Adjustment of share of Sr replaced by La to meet a volume per atom specification for SrCa (CsCl type)

Target: a volume per atom of 39.257 Å³ for SrCa (CsCl type), within 0.400 Å³. The setting varied is share of Sr replaced by La, and the volume per atom is calculated with PET-OMAD-S using UPET 0.3.1. Runs are available only at 0, 25, 50, 75 and 100 %.

Run 1 was made at 50 % and gave 40.848 Å³. Too high. With only one point the direction is unclear, so 25 % was tried next, giving 43.079 Å³.

From the last two points, a linear estimate places the target at about 68 %. The run at 75 %, the closest setting, returns 39.030 Å³. The result meets the target (39.257 Å³) within tolerance. Search complete.